# Finding the strain along [001] under uniaxial stress at which In2O3 (Ia-3) reaches a target minimum direct gap

We sought the strain along [001] under uniaxial stress at which the minimum direct gap of In2O3 (Ia-3) reaches 0.98 eV, within 0.01 eV, using PBEsol calculations in Quantum ESPRESSO 7.5. Runs can be carried out only at 0, +1.5, +3 and +4.5 %, with no intermediate settings.

The search starts at 0 % with a result of 1.03 eV. With the first run placed at one end of the range of settings and its result too high, all remaining candidates lie on a single side. Among them, +1.5 % comes next, and it gives 0.98 eV. Since this is within the tolerance, the search is complete after two runs.